### Adjusting strain along [111] under uniaxial stress to reach a specified volume per atom in FeNi3 (Cu3Au type)

Target: a volume per atom of 11.220 Å³ (tolerance 0.005 Å³) for FeNi3 (Cu3Au type), to be reached by adjusting the strain along [111] under uniaxial stress. Method MACE-MPA-0, code MACE 0.3.16. Calculations are limited to 0, +0.5, +1 and +1.5 %.

Run 1, at 0 %: 11.160 Å³.
The current value is too low. Since stretching a crystal usually gives it more volume, the next run uses +0.5 %, which gives 11.190 Å³.
A linear estimate from the last two runs puts the target near +1.00 %. The next run is at +1 %, the closest setting available, and gives 11.220 Å³.
This is within the tolerance, and the search ends after three runs.